## Finding the biaxial strain in the (001) plane that gives SiO2 (rutile) a chosen band gap

The aim is to find the biaxial strain in the (001) plane for which SiO2 (rutile) has a band gap of 5.496 eV, with a tolerance of 0.020 eV. Each run is a calculation with r2SCAN in Quantum ESPRESSO. Before these calculations, all structures had been relaxed with PBE. Keep in mind that runs exist for -1.5, -0.75, 0, +0.75 and +1.5 % only.

We start at 0 %, which gives 5.709 eV.

The result is above the target. A single run does not tell us the direction, so a second one follows at +1.5 %, giving 5.488 eV.

This meets the target within the tolerance. In total the search took two runs.